Selection of a crystal from films that contain mercury by its ionisation energy

The question is which of 9 films that contain mercury has an ionisation energy of 5.920 eV, within 0.030 eV. The ionisation energy is calculated with PBEsol in VASP, one candidate at a time.

The mean nearest-neighbour distance of each candidate is known from earlier calculations. The values are listed below.

```
candidate          crystal structure   film  mean nearest-neighbour distance (Å)
MgHg4S5(100)                   I-4m2  4.1 Å                                2.440
Cd4HgS5(11-20)                   R3m  4.1 Å                                2.449
Cd2HgF6(100)                    Immm  3.8 Å                                2.262
CdHgS2(100)                   Pmn2_1  6.2 Å                                2.468
ZnHgSeS(11-20)                  P3m1  4.0 Å                                2.354
HgS(110)                 zinc blende  6.3 Å                                2.490
MgZnHgTe3(100)                  Imm2  8.9 Å                                2.683
Zn3CdHgS5(11-20)                 R3m  7.8 Å                                2.329
Cd2HgTe2Se(11-20)               P3m1  6.8 Å                                2.687
```

For films that contain mercury, earlier results link the mean nearest-neighbour distance to the ionisation energy. A larger mean nearest-neighbour distance mostly means a lower ionisation energy. Candidates are chosen accordingly.

Cd2HgF6(100) is calculated first. It gives 7.805 eV. Too high. The next pick is MgZnHgTe3(100), whose mean nearest-neighbour distance is larger, at 2.683 Å. It gives 5.252 eV. Since the value is too low, CdHgS2(100) follows. Its mean nearest-neighbour distance of 2.468 Å is smaller. The calculation gives 5.936 eV. The condition is fulfilled by this crystal. No further candidates are examined.